## Search over biaxial strain in the (001) plane for a specified minimum direct gap of NbSbO5 (Cc)

The task is to find the biaxial strain in the (001) plane at which the minimum direct gap of NbSbO5 (Cc) reaches 2.260 eV, to within 0.007 eV. Calculations with PBE in VASP are used to answer it. Calculations can only be run at the following settings: -2.4, -1.6, -0.8 and 0 %.

At 0 % the result is 2.112 eV. The first result, taken at the end of the range, falls short of the target. That leaves settings on one side only, and -0.8 % is tried next, giving 2.161 eV. Drawing a straight line through the two most recent results puts the target near -2.42 %. At -2.4 %, the closest available setting, the result is 2.259 eV. The value falls within tolerance, which concludes the search after three runs.